The question here is which of 11 crystals that contain germanium has a minimum direct gap of 4.24 eV, within 0.20 eV. The minimum direct gap was calculated with rSCAN in VASP, for one candidate at a time. All structures were taken from an earlier relaxation with PBEsol.

The mean atomic mass of every candidate is known in advance and is listed below.

```
candidate,structure,mean atomic mass (u)
ZrTiGe2O6,P4/mmm,38
GeSnO4,Cmmm,43
Si3GeO8,Cmmm,24
Sc2GeSnSb2S8,C222,56
SiGeO4,F-43m,27
TiGeO4,Cmmm,31
Ge5Te3S2,Cm,81
Ba4GeTe4Se,R3m,121
GeO2,P3_121,35
ZnGeN2,Pna2_1,42
GePb4Te4Se,R3m,149
```

For crystals that contain germanium, earlier results indicate that the minimum direct gap is mostly smaller where the mean atomic mass is higher. The choice of candidates follows this trend.

The first candidate is ZrTiGe2O6, whose minimum direct gap comes out as 1.80 eV.

Since the result is too low, we moved to a lower mean atomic mass and calculated Si3GeO8 (24 u), obtaining 4.65 eV.

The linear estimate based on the last two results is a mean atomic mass of about 26 u. We therefore calculated SiGeO4, whose mean atomic mass of 27 u is the closest among those left, and obtained 4.99 eV.

Here the rule of thumb does not hold: SiGeO4 moves the result away from the target. Other factors besides the mean atomic mass evidently matter, and the search continues. Since the result is too high, we moved to a higher mean atomic mass and calculated GeO2 (35 u), obtaining 4.14 eV.

That matches the target of 4.24 eV, so this is the crystal sought, found after four runs.